The biaxial strain in the (001) plane is varied until the calculated density of Nb2Pd3Se8 (Pbam) comes within 0.02 g/cm³ of 6.43 g/cm³. All runs use PBEsol in Quantum ESPRESSO. Results may be obtained at -2, -1, 0, +1 and +2 %, but not at intermediate or other settings.

At -1 %, the first run yields 6.67 g/cm³. At this stage the result was too high. It is known that stretching a crystal usually lowers its density. Accordingly, the search moved to 0 %, where the calculated value was 6.55 g/cm³. A linear estimate from the last two runs places the target near +1.0 %. The closest available setting is +1 %, which gives 6.43 g/cm³. This result lies within the tolerance, and the search ended.

In order of execution, the runs were as follows.

```
strain (%)  density (g/cm³)
-1                     6.67
0                      6.55
1                      6.43
```